Sb4Te5Se (Cm): solving for the pressure that yields a given lattice parameter b

Goal of this workflow: a lattice parameter b of 3.982 Å (within 0.010 Å) for Sb4Te5Se (Cm), reached by adjusting the pressure. Each run is a PBE+D3(BJ) calculation in Quantum ESPRESSO. The set of settings that can be run is fixed to 0, 2, 4 and 8 GPa.

Our first setting is 0 GPa, which gives 4.207 Å. So far the value is too high, and pressure usually shortens the lattice parameters. That points to 2 GPa as the next setting, and it gives 4.159 Å. From the last two runs, a linear estimate lands at about 9.4 GPa. The closest setting we have is 8 GPa. There the value is 3.978 Å. That is close enough to 3.982 Å, and the search ends after three runs.